For Cu (P6_3/mmc), the strain along [11-20] under uniaxial stress is varied until the Fermi velocity comes to 9.73 ×10⁵ m/s, within 0.01 ×10⁵ m/s. The calculations use PBE in FLEUR MaX-R8.1. All calculations start from structures previously relaxed with LDA. The choice of setting is restricted to 0, +0.5, +1 and +1.5 %.

The first run, at +1.5 %, gives 9.70 ×10⁵ m/s.

Because the first run sat at the edge of the range and its value was too low, the search can only move in one direction. +1 % is next and yields 9.75 ×10⁵ m/s. +1 % and +1.5 % are adjacent and their results straddle 9.73 ×10⁵ m/s. Neither is close enough. +1 % gives the smaller deviation, with 9.75 ×10⁵ m/s. On a straight line, 9.73 ×10⁵ m/s would be reached at about +1.20 %.